This entry records a search among 8 crystals of two elements for one with an elastic constant C11 of 535.7 GPa, within 20.0 GPa. Candidates are calculated one after another with PBE+SOC, using SIESTA.

Each candidate's volume per atom is already known from earlier work and is given in the table below.

\begin{tabular}{lr}
\hline
candidate & volume per atom (Å³) \\
\hline
BaSe (rock salt) & 37.12 \\
ZrN (rock salt) & 12.21 \\
HfN (rock salt) & 11.74 \\
InN (wurtzite) & 16.47 \\
BaS (rock salt) & 33.51 \\
MgTe (zinc blende) & 35.05 \\
BaO (rock salt) & 21.85 \\
MgS (zinc blende) & 23.62 \\
\hline
\end{tabular}

Among crystals of two elements, a larger volume per atom has mostly gone with a lower elastic constant C11 in earlier results. The search uses this to pick the next candidate.

Starting with MgS, the result is 67.3 GPa.

As the result is too low, the search moves to a smaller volume per atom, choosing HfN (11.74 Å³). This gives 549.0 GPa.

The search is complete after two runs, as this is the crystal sought.